To find which of 12 indium-doped crystals has a substitution energy of 1.7 eV, within 0.1 eV, we run PET-MAD-S 1.6 calculations in UPET on one candidate at a time.

Earlier calculations give the change in volume per atom of each candidate:

| candidate | crystal structure | defect | change in volume (%) |
|---|---|---|---|
| WSiGe | Amm2 | In-doped, cell of 24 atoms | 2.012 |
| ZnAl2O4 | spinel | In-doped, cell of 28 atoms | 4.104 |
| GeSb2Te4 | R-3m | In-doped, cell of 28 atoms | 1.014 |
| AlGaAsP | Pmm2 | In-doped, cell of 32 atoms | 1.440 |
| MgZnO2 | P3m1 | In-doped, cell of 32 atoms | 1.906 |
| Cu3AuSn4 | P2/m | In-doped, cell of 32 atoms | -0.127 |
| Si4GeC3 | Amm2 | In-doped, cell of 32 atoms | 2.749 |
| Ge2Sn3 | Cm | In-doped, cell of 30 atoms | -0.093 |
| SiGe2C3 | Cm | In-doped, cell of 36 atoms | 1.927 |
| GaAlP2 | Cm | In-doped, cell of 32 atoms | 1.551 |
| ScCuSi | P-62m | In-doped, cell of 27 atoms | 2.432 |
| NbSiC2 | R3m | In-doped, cell of 28 atoms | 3.482 |

Earlier results for indium-doped crystals show that those with a larger change in volume per atom mostly have a higher substitution energy. We use this to guide the choice. Starting with In-doped AlGaAsP, we get a substitution energy of 0.3 eV. That is too low, so the next crystal should have a larger change in volume per atom: In-doped ScCuSi, with 2.432 %. It gives 0.9 eV. A linear estimate from the last two results points to a change in volume per atom near 3.755 %. The closest remaining candidate is In-doped NbSiC2, at 3.482 %, which gives 1.7 eV. So this is the crystal we wanted, found after three runs.